To find the biaxial strain in the (001) plane that brings the minimum direct gap of NaLiO (P4/nmm) to 3.668 eV (within 0.010 eV), a series of PBE+D3(BJ) calculations was run in SIESTA. Runs are available only at -2.4, -1.6, -0.8 and 0 %.

First, at 0 %: 3.534 eV. The first run used the setting at one end of the range, and its value came out too low. Only settings on one side remain, so -1.6 % is next. It gives 3.646 eV. Right direction, but short of the target. Going on to -2.4 % gives 3.700 eV. The search ends without a match. The target of 3.668 eV lies between the results for -2.4 % and -1.6 %, two neighbouring settings, but neither is within tolerance. The closest is -1.6 %, with 3.646 eV. A straight line between the two results reaches the target at about -1.93 %.